Step by step: choosing the thickness of a film with (111) faces for a wanted mean nearest-neighbour distance in Ni (fcc)

The task was to find the thickness of a film with (111) faces that brought the mean nearest-neighbour distance of Ni (fcc) to 2.436 Å, within 0.001 Å. Each run was a PBEsol calculation done in GPAW. We restricted ourselves to 4, 6, 8 and 10 Å, because no calculations could be carried out at any other setting.

Our first run was at 8 Å. It gave 2.432 Å. The value was below the target, but a single run did not show the direction to move in. We tried 4 Å next and got 2.409 Å. Because the last step went the wrong way, we turned around and tried 10 Å. The result was 2.436 Å. The value lay within the tolerance, and the search was complete after three runs.